Calculations with r2SCAN in the unnamed plane-wave code are used to identify which of 12 crystals of the WC type has a phonon-limited resistivity at 300 K of 22.7 μΩ cm, to within 0.4 μΩ cm. They are done one candidate at a time.

For each candidate, the Fermi velocity has already been calculated. These values are collected in the following table.

```
candidate  mean Fermi velocity (×10⁵ m/s)
LiPt                                  9.3
ZnPt                                  8.0
RhRu                                  4.7
IrRu                                  5.7
InAg                                 12.2
MoGe                                  4.3
CuPt                                  7.9
AlRu                                  7.1
PtRu                                  3.7
MoC                                   5.8
WGe                                   5.1
CdPd                                  8.7
```

For crystals of the WC type, earlier results indicate that a higher Fermi velocity mostly goes with a lower phonon-limited resistivity at 300 K, and the choice of candidates is guided by this.

The first candidate is AlRu, and its phonon-limited resistivity at 300 K comes out as 3.9 μΩ cm. The value is below the target, which points to a lower Fermi velocity. Accordingly, PtRu (Fermi velocity 3.7 ×10⁵ m/s) is calculated and gives 22.8 μΩ cm. This agrees with the target of 22.7 μΩ cm within the tolerance, which identifies the crystal sought after two runs.